Calculations with MACE-MPA-0 in MACE determine at which biaxial strain in the (001) plane the mean nearest-neighbour distance of Zr2NiP (P2_1/m) reaches 2.509 Å within 0.001 Å. Runs exist for 0, +0.8, +1.6 and +2.4 % and for no other setting.

We start at 0 %, which gives 2.502 Å.

The result is too low. It is known that stretching a crystal usually moves its atoms apart, which points to +0.8 %. The run at +0.8 % gives 2.509 Å.

This is within tolerance of the target, and the search ends.